Finding the biaxial strain in the (100) plane that gives AuRuGe2 (Pmn2_1) the wanted density

Let's find which biaxial strain in the (100) plane brings the density of AuRuGe2 (Pmn2_1) to 11.261 g/cm³, within 0.006 g/cm³. The calculations use PBEsol in SIESTA. Runs exist for -2, -1, 0, +1 and +2 %. Those are the only settings we can pick from.

We start at 0 % and get 11.226 g/cm³.
The current value is too low. It is known that stretching a crystal usually lowers its density. Following that, the next setting is -1 %, with a result of 11.265 g/cm³.
This is close enough to the target of 11.261 g/cm³, and we can stop.